### NaLaHf2O6 (Amm2): solving for the pressure at a wanted lattice parameter c

Question: at what pressure does the lattice parameter c of NaLaHf2O6 (Amm2) reach 5.7684 Å, within 0.0050 Å? I answered this with PBE calculations in VASP. Only 0, 2, 4 and 6 GPa can be run, and nothing in between.

First run, at 0 GPa: 5.8349 Å.

Current result: too high. Pressure usually shortens the lattice parameters, so the correction points one way, and 2 GPa is the next run. It gives 5.7985 Å.

The last two runs, joined by a straight line, reach the target at roughly 3.7 GPa. At 4 GPa, the nearest possible setting, the result is 5.7651 Å.

That is within the tolerance of the target, so the search stops here after three runs.